Using HSE06@PBE in GPAW, we look for the biaxial strain in the (0001) plane at which GaBP2 (P3m1) reaches a minimum direct gap of 1.583 eV, allowing 0.020 eV either way. The structures used here come from an earlier relaxation with PBEsol. Runs can only be done at the following settings: 0, +1, +2 and +3 %.

Starting at +2 %, we get 1.629 eV. That is too high, and from one run we cannot tell which way to go, so the second run is at 0 %. It gives 1.861 eV. That moved away from the target, so we switch to the other side and try +3 %. The result is 1.510 eV. This search finishes without a setting inside the tolerance. The closest result is 1.629 eV, from +2 %. The target of 1.583 eV falls between the results of the neighbouring settings +2 % and +3 %, and a straight-line estimate places it near +2.4 %.